This search concerns 12 crystals that contain titanium, of which one with a density within 0.200 g/cm³ of 4.840 g/cm³ is to be found. Each candidate is evaluated separately in the unnamed code with r2SCAN+SOC.

The candidates and their previously known mean atomic masses are as follows.

```
candidate          mean atomic mass (u)
TiMoSi4 (F222)                       43
TiPd2Sn (Heusler)                    95
TiWSi4 (F222)                        57
Ba2TiSnO6 (Fm-3m)                    54
TiW3 (Fm-3m)                        150
BaTiO3 (P4mm)                        47
TiNbSi4 (F222)                       42
Sc2TiN3 (P-3m1)                      30
Ti4ZnPbN2 (P-6m2)                    62
Ti2Mo (I4/mmm)                       64
TiTaSi4 (F222)                       57
TiMo3CN3 (P3m1)                      49
```

The choice of candidates is guided by earlier results for crystals that contain titanium, in which a higher mean atomic mass mostly goes with a higher density.

1. The search begins with TiWSi4, giving 6.970 g/cm³.
2. To bring the value down, the search moved to a lower mean atomic mass: Sc2TiN3, with 30 u, gave 4.681 g/cm³.

The value falls within the tolerance, so the search was stopped at this crystal.